At what share of O replaced by S does PaO2 (fluorite) get a lattice parameter a of 5.60 Å, within 0.06 Å? Calculations with MACE-MPA-0 in MACE 0.3.16 answer that. Keep in mind that calculations could only be done for 0, 25, 50, 87.5 and 100 %.

A first run at 25 % yields 5.76 Å. Since the value is too high and a single point gives no direction, I tried 50 % next, which gives 6.05 Å. Based on a straight line through the previous two runs, about 11 % should do it. Running at 0 %, the nearest option, gives 5.48 Å. No setting hits the target. The target of 5.60 Å lies between the results for 0 % and 25 %, two neighbouring settings, but neither is within tolerance. The closest is 0 % at 5.48 Å, and a straight line between the two results reaches the target at about 11 %.